Sought: the strain along [11-20] under uniaxial stress at which Si5Ge (P3m1) has a volume per atom of 20.19 Å³, within 0.02 Å³. Calculations with Tersoff in LAMMPS 22 Jul 2025. Only the settings -2.4, -1.2, 0, +1.2 and +2.4 % are available for runs.

The first run, at -1.2 %, gives 20.32 Å³. -2.4 % comes next, because the value is too high and stretching a crystal usually gives it more volume. It yields 20.20 Å³. That matches 20.19 Å³ within tolerance, and the search stops here, after two runs.